### Finding the pressure at which MnSe (NiAs type) reaches a target net spin moment per atom

The aim is to find the pressure at which MnSe (NiAs type) has a net spin moment per atom of 1.474 μB, to within 0.050 μB. The runs use PBEsol in FLEUR. Calculations can be done at 0, 4, 8 and 16 GPa and at no other setting.

The first run, at 0 GPa, gives 1.958 μB. We started at the end of the range, and the result came out too high. That leaves settings on one side only. Next is 4 GPa, which gives 1.713 μB. Drawing a straight line through the last two results gives roughly 7.9 GPa. The nearest setting we can use is 8 GPa, and it gives 1.507 μB. That is within the tolerance, so the search stops here.

All runs described above, in the order they were made:

\begin{tabular}{lr}
\hline
pressure (GPa) & net moment per atom (μB) \\
\hline
0 & 1.958 \\
4 & 1.713 \\
8 & 1.507 \\
\hline
\end{tabular}